This search concerns CaLiGaAs2 (P3m1). We want the biaxial strain in the (0001) plane at which its mean nearest-neighbour distance is 2.5550 Å, within 0.0010 Å. All runs use SevenNet-l3i5+D3(BJ) in SevenNet. You can run the calculation at -3.6, -2.4, -1.2 and 0 %, but at no other setting.

First we calculate at -2.4 %. This gives 2.5365 Å.

With -1.2 % we get 2.5456 Å. We chose this setting because the last value was too low and stretching a crystal usually moves its atoms apart.

A linear estimate from the last two runs gives about 0.0 %. The nearest setting available is 0 %. There we get 2.5554 Å.

This is within the tolerance, so the search ends.

The table below lists all runs in the order in which they were made.

\begin{tabular}{lr}
\hline
strain (\%) & mean nearest-neighbour distance (Å) \\
\hline
-2.4 & 2.5365 \\
-1.2 & 2.5456 \\
0 & 2.5554 \\
\hline
\end{tabular}